Searching crystals of space group R3m that contain arsenic for a target minimum direct gap

Target: a minimum direct gap of 1.11 eV, within 0.06 eV, from a pool of 11 crystals of space group R3m that contain arsenic. Each run covers one candidate, using r2SCAN+rVV10 in VASP. Structural relaxation was done separately, with PBE.

The table below lists the mean atomic mass of each candidate, which is already known.

```
candidate   mean atomic mass (u)
AlIn3Sb3As                 101.5
Al5As3P2                    42.2
AlGa3InAs5                  72.6
GaAlAs2                     61.6
Al4Ga3As7                   60.1
Sc4CdAs4S                   62.4
Y4CdAs4S                    80.0
AlGa4As5                    68.0
Al5SbAs4                    55.6
In5As3P2                    86.1
AlIn3AsP3                   67.4
```

For crystals of space group R3m that contain arsenic, earlier results mostly pair a higher mean atomic mass with a smaller minimum direct gap. Candidates are picked with this in mind.

We start with AlGa4As5, which gives 0.79 eV.

Too low. Moving to a lower mean atomic mass, we try Al4Ga3As7 (60.1 u) and get 1.21 eV.

The value lies above the target. Next is GaAlAs2, whose mean atomic mass of 61.6 u is higher, and it gives 1.10 eV.

This crystal is the one sought, so the search ends after three runs.